## Finding the pressure that gives HfTiN2 (P4/mmm) a chosen density

The task is to find the pressure at which HfTiN2 (P4/mmm) has a density of 10.20 g/cm³, within 0.01 g/cm³, using SCAN in VASP. The choice is limited to 0, 2, 4 and 6 GPa, since runs are possible only there.

At 6 GPa, the first run gives 10.22 g/cm³.
So far the result is too high, and pressure raises the density. The search therefore continues with 4 GPa, giving 10.16 g/cm³.
The target of 10.20 g/cm³ falls between the results for the adjacent settings 4 GPa and 6 GPa, and neither is within the tolerance. Interpolation gives about 5.3 GPa. Of the settings available, 6 GPa is closest, with 10.22 g/cm³.